Task: pick out, from 9 crystals with the cubic Laves structure that contain germanium, one with a lattice parameter a of 7.907 Å (within 0.020 Å). The lattice parameter a comes from PBE runs in VASP, one crystal per run.

The known values of mean atomic mass for the candidates are as follows.

| candidate | mean atomic mass (u) |
|---|---|
| Zr2Ge | 85 |
| ZnGe2 | 70 |
| Si2Ge | 43 |
| Au2Ge | 156 |
| PdGe2 | 84 |
| CdGe2 | 86 |
| SiGe2 | 58 |
| MgGe2 | 57 |
| Ge2I | 91 |

In crystals with the cubic Laves structure that contain germanium, mean atomic mass and lattice parameter a mostly move together. Those with a higher mean atomic mass tend to have a larger lattice parameter a. We choose with this in mind.

Start with CdGe2. The calculated lattice parameter a is 8.039 Å.

That is too high. So we pick a crystal with a lower mean atomic mass: ZnGe2, whose mean atomic mass is 70 u. It gives 7.901 Å.

That matches 7.907 Å. The search ends after two runs.